The task is to find, among 10 crystals of four elements, one with an effective hole mass of 1.7 mₑ ± 0.1 mₑ. The candidates are calculated one after another with PBE in SIESTA. All calculations used structures previously relaxed with PBEsol. The minimum direct gap of each candidate is known from earlier calculations and is listed below.

| candidate | minimum direct gap (eV) |
|---|---|
| Zn3Hg2SeS4 (R3m) | 0.762 |
| NbAlPb2O6 (P4/mmm) | 0.776 |
| TiCdCu2S4 (I-42m) | 0.896 |
| Hf2GeSnO8 (Cmmm) | 1.835 |
| AlCdSbS4 (I-4) | 1.496 |
| Y2Al2InN5 (R3m) | 1.314 |
| YSc2Ga3N6 (Cm) | 1.123 |
| ZrTi2GeO8 (I-4m2) | 1.700 |
| SrZr2PbO6 (Pmm2) | 3.592 |
| BaZrCl2O2 (P4mm) | 1.768 |

Among crystals of four elements, earlier results show a common trend: the larger the minimum direct gap, the larger the effective hole mass, in most cases. This trend directs the search.

First, BaZrCl2O2 is calculated, with an effective hole mass of 1.5 mₑ. A candidate with a larger minimum direct gap should bring the value up. The next one is Hf2GeSnO8, whose minimum direct gap is 1.835 eV, and it gives 1.8 mₑ. Since this value is within the tolerance of the target, the crystal is the one sought, found after two runs.